At which biaxial strain in the (001) plane does the density of FeNi3Pt (I4mm) come to 11.80 g/cm³, within 0.02 g/cm³? Calculations with PET-OMat-S in UPET answer the question. The data set contains runs at -2, -1, 0, +1 and +2 % only.

We start at 0 % and obtain 11.73 g/cm³.

So far the result is too low. Because stretching a crystal usually lowers its density, the next run uses -2 % and obtains 11.91 g/cm³.

From a linear estimate through the last two points, the target lies near -0.8 %. We take -1 %, the nearest setting, and get 11.81 g/cm³.

The target, 11.80 g/cm³, is reached within the tolerance, and the search stops.